For CrClO (single layer), we want an electron affinity of 4.241 eV (within 0.005 eV) and ask which strain along the line at right angles to a shortest lattice vector under uniaxial stress gives it. Calculations with HSE06 in VASP were used to find out. The geometries were relaxed first, using r2SCAN, and then kept fixed for these calculations. The runs were limited to -1, -0.5, 0, +0.5 and +1 %, so no other settings were available to us.

The run at +1 % comes out at 4.314 eV. The value from the first run, at the extreme setting, was too high. With only one direction left to go, we moved on to +0.5 %. This run gave 4.289 eV. A linear estimate based on the last two runs gives about -0.46 %. We ran -0.5 %, as close to that as possible, and obtained 4.238 eV. With 4.238 eV at -0.5 %, the target is met. Altogether this took three runs.

Below is a table of all the runs mentioned above, kept in the order in which they were run.

```
strain (%)  electron affinity (eV)
1                            4.314
0.5                          4.289
-0.5                         4.238
```